**Searching among crystals that contain gallium for a target shear modulus**

The aim is to find which of 8 crystals that contain gallium has a shear modulus of 87 GPa, within 2 GPa. The shear modulus is calculated for one candidate at a time with PBE+rVV10L in VASP.

For each candidate, the volume per atom was already available from earlier calculations:

| candidate | structure | volume per atom (Å³) |
|---|---|---|
| Sc3GaGe | Pm-3m | 25.0 |
| GaAs | zinc blende | 23.4 |
| GaP | zinc blende | 20.6 |
| Sc3GaSi | Pm-3m | 24.3 |
| GaSb | zinc blende | 29.5 |
| Ga2AsP | P-4m2 | 21.9 |
| GaN | zinc blende | 11.7 |
| Sc3GaC | Pm-3m | 17.9 |

The choice was guided by earlier results for crystals that contain gallium, among which those with a larger volume per atom mostly have a lower shear modulus. Starting with GaN, the calculated shear modulus is 103 GPa. This is too high, so a crystal with a larger volume per atom is next: Sc3GaC, whose volume per atom is 17.9 Å³. It gives 88 GPa. This crystal meets the target within the tolerance, which ended the search after two runs.